### Finding the biaxial strain in the (100) plane that gives Si3GeO8 (C2/m) a chosen volume per atom

For Si3GeO8 (C2/m), we want the biaxial strain in the (100) plane that gives a volume per atom of 8.11 Å³ within 0.02 Å³. Calculations with PET-MAD-S 1.6 in UPET settle this. Keep in mind that runs can be done only at -1, 0, +1 and +2 %.

The first run, at 0 %, gives 8.16 Å³.

The current result is too high. We know that stretching a crystal usually gives it more volume, so we move to -1 %, and the value there is 8.07 Å³. Between -1 % and 0 % the result crosses the target of 8.11 Å³, yet neither setting is close enough. The best we can offer is -1 %, which gives 8.07 Å³. Interpolating linearly between the two gives an estimate of about -0.6 %.